**The biaxial strain in the (0001) plane at which TiZnO3 (R-3) attains a chosen volume per atom**

We ask at which biaxial strain in the (0001) plane the volume per atom of TiZnO3 (R-3) reaches 10.37 Å³, within 0.02 Å³, and answer this with PBEsol calculations in the unnamed code. Runs are available at -1.2, 0, +1.2 and +2.4 % and at no other settings.

At 0 %, the starting point, the result is 10.22 Å³. The value so far is too low. Since stretching a crystal usually gives it more volume, the next run moved to +1.2 %, which gave 10.36 Å³. This is within the tolerance of the target value, so the search ends here after two runs.